A crystal with a chosen ionisation energy among films with (010) faces

Among 10 films with (010) faces, we look for one with an ionisation energy of 5.90 eV, within 0.08 eV. Each candidate is calculated in turn with PBE in GPAW. Before these calculations, the crystal structures had been relaxed with PBEsol. Previous calculations supply the following values of band gap:

```
candidate       crystal structure                    film  band gap (eV)
Ga2AsP(010)                    Cm                  17.6 Å            1.2
PbF2(010)                    Pnma                   7.7 Å            4.4
ScAlIn2N4(010)                  –  9 Å, Al at the surface            0.8
Si5Ge(010)                   Imm2        17.4 Å, H-capped            0.8
Al2GaInP4(010)                 Cm                   3.9 Å            2.0
V2SO4(010)                      –  12 Å, S at the surface            1.0
GaAlN2(010)                Pmc2_1                  16.3 Å            2.4
Ga3SbAs2(010)                Imm2                  18.5 Å            0.6
CaPbF4(010)                P2_1/m                   7.5 Å            4.7
BiSI(010)                    Pnma                   8.3 Å            1.9
```

The choice of candidate follows a pattern seen earlier for films with (010) faces. Where the band gap is larger, the ionisation energy is mostly higher as well.

We begin with Si5Ge(010). Its ionisation energy comes out as 4.54 eV. This is too low, so a crystal with a larger band gap is next: GaAlN2(010), with 2.4 eV. It gives 5.81 eV. The last value is too low. A larger band gap points to PbF2(010), at 4.4 eV, which gives 6.34 eV. No crystal meeting the condition was found in three runs. Taken together with the guiding rule, the results narrow the wanted band gap to the interval between 2.4 eV and 4.4 eV. The untried candidates all lie outside it, so the search ends. The closest value obtained was 5.81 eV, for GaAlN2(010).